At which biaxial strain in the (001) plane does the volume per atom of GeSnO4 (P2_1/c) reach 11.13 Å³, within 0.01 Å³? I answer this with PET-OMat-S calculations in UPET. The settings I can compute are limited to -1, -0.5, 0, +0.5 and +1 %.

The first run, at -1 %, gives 10.99 Å³. The value so far is too low. Since stretching a crystal usually gives it more volume, I moved to -0.5 %, which gives 11.06 Å³.

From a straight line through the last two points, the target lies at roughly 0.00 %. I use 0 % and get 11.13 Å³. This meets the target within the tolerance, which ends the search after three runs.